Which of 10 crystals that contain zirconium has a product of resistivity and mean free path of 18.026 ×10⁻¹⁶ Ω m², within 0.300 ×10⁻¹⁶ Ω m²? The product of resistivity and mean free path is calculated with PBE in VASP 6.6.1, one candidate at a time. The Fermi velocity of each candidate is known from earlier calculations, as listed below.

| candidate | mean Fermi velocity (×10⁵ m/s) |
|---|---|
| ZrTaGe2 (R-3m) | 4.4 |
| ZrNbCN (R3m) | 6.5 |
| Zr3Cd (Cu3Au type) | 2.7 |
| ZrN (rock salt) | 10.1 |
| ZrWSi (P3m1) | 3.8 |
| ZrCd (P4/nmm) | 4.0 |
| Zr3Al (Cu3Au type) | 3.2 |
| ZrB (rock salt) | 6.4 |
| ZrAl2 (P6/mmm) | 6.2 |
| ZrAl3 (Cu3Au type) | 7.4 |

The choice is guided by earlier results for crystals that contain zirconium: where the Fermi velocity is higher, the product of resistivity and mean free path is mostly smaller.

The first candidate is ZrB, and its product of resistivity and mean free path comes out as 7.279 ×10⁻¹⁶ Ω m². Below target, so the search moves to a lower Fermi velocity: Zr3Cd at 2.7 ×10⁵ m/s gives 17.835 ×10⁻¹⁶ Ω m². This crystal is the one sought, matching 18.026 ×10⁻¹⁶ Ω m². The search ends after two runs.